## Volume per atom of SrPb3 (Cu3Au type) as a function of biaxial strain in the (111) plane

The aim is the biaxial strain in the (111) plane giving SrPb3 (Cu3Au type) a volume per atom of 31.9 Å³, within 0.1 Å³, found by r2SCAN calculations in VASP 6.6.1. Results are available solely for 0, +1, +2 and +3 %.

Run one, at 0 %, gives 31.4 Å³. The result is too low, and because stretching a crystal usually gives it more volume, the correction points toward +2 %. The run there gives 32.3 Å³. A linear estimate places the target at about +1.1 %. The run at the nearest setting, +1 %, yields 31.9 Å³. As this lies within the tolerance, no further runs are needed. The search took three runs.